Which pressure gives ZnIn2SnO6 (P-6m2) a mean nearest-neighbour distance of 1.9881 Å, within 0.0030 Å? We address this with r2SCAN calculations in VASP. Calculations are available only at 0, 5, 10 and 15 GPa.

We begin with 10 GPa, which gives 2.0049 Å. The result to date is too high. The next step follows from the fact that pressure usually brings the atoms closer together. Setting 15 GPa gives 1.9898 Å. With this result inside the tolerance, the search stops.